The density of LaBN2 (P-1) depends on the biaxial strain in the (010) plane. We look for the biaxial strain in the (010) plane at which it equals 6.14 g/cm³, within 0.02 g/cm³. All runs use PBEsol in VASP. Runs are possible only at the settings -3, -1.5, 0, +1.5 and +3 %.

We begin at 0 %. The result is 5.95 g/cm³. The value so far is too low. We know that stretching a crystal usually lowers its density. This tells us which side to search. The next setting is -3 %, and it gives 6.15 g/cm³. The value matches the target within the tolerance. The search is complete after two runs.